### Picking out one of the crystals of space group P2/m by its maximum zone-centre phonon frequency without LO shift

We're looking among 13 crystals of space group P2/m for one with a maximum zone-centre phonon frequency without LO shift of 207.6 cm⁻¹, give or take 20.0 cm⁻¹. Each candidate is calculated with PET-OMAD-S in UPET, one after the other. We can start from what earlier calculations tell us, namely the mean nearest-neighbour distance of each candidate:

| candidate | mean nearest-neighbour distance (Å) |
|---|---|
| TaMo5 | 2.7056 |
| ZrTa5C6 | 2.2211 |
| TaMo3N4 | 2.1738 |
| Nb3MoSi8 | 2.6401 |
| TaW3 | 2.7477 |
| ScTaMo2 | 2.7376 |
| YAlGa2N4 | 2.1158 |
| BaCaSi4 | 2.6154 |
| PtSnTe4 | 2.7867 |
| NbW3 | 2.7450 |
| Cu3AuGe4 | 2.4752 |
| YAl2InN4 | 2.1352 |
| Ti2SiGe | 2.6031 |

The choice is guided by earlier results for crystals of space group P2/m, in which a larger mean nearest-neighbour distance mostly came with a lower maximum zone-centre phonon frequency without LO shift. We start with TaMo3N4, and its maximum zone-centre phonon frequency without LO shift comes out at 608.5 cm⁻¹. Since that's too high, we look for a larger mean nearest-neighbour distance. For ScTaMo2 the mean nearest-neighbour distance is 2.7376 Å, and the result is 264.4 cm⁻¹. The result is above the target, so we pick a crystal with a larger mean nearest-neighbour distance, namely PtSnTe4 at 2.7867 Å, and get 176.9 cm⁻¹. Fitting a straight line through the last two results gives a mean nearest-neighbour distance near 2.7695 Å. We pick TaW3, at 2.7477 Å, the nearest one left, and get 205.7 cm⁻¹. This is close enough to the target of 207.6 cm⁻¹, so the search can stop with this crystal.